### Adjusting biaxial strain in the (0001) plane to reach a target density in BaGeF6 (R-3m)

This search finds the biaxial strain in the (0001) plane that brings the density of BaGeF6 (R-3m) to 4.485 g/cm³, with a tolerance of 0.008 g/cm³. All runs were done with PBE in VASP 6.6.1. For this question, the choice is limited to 0, +0.8, +1.6 and +2.4 %, since those are the only settings at which runs are possible.

Run 1 is at 0 % and yields 4.590 g/cm³.
At this point the result is too high. It is known that stretching a crystal usually lowers its density. Following that, the next run uses +0.8 %, and the value there is 4.536 g/cm³.
A linear estimate from the last two runs puts the target near +1.56 %. We run at +1.6 %, the closest available setting, and get 4.481 g/cm³.
That meets the target within the tolerance, which ends the search after three runs.

For reference, every run is collected in the following table in the order it was carried out.

\begin{tabular}{lr}
\hline
strain (\%) & density (g/cm³) \\
\hline
0 & 4.590 \\
0.8 & 4.536 \\
1.6 & 4.481 \\
\hline
\end{tabular}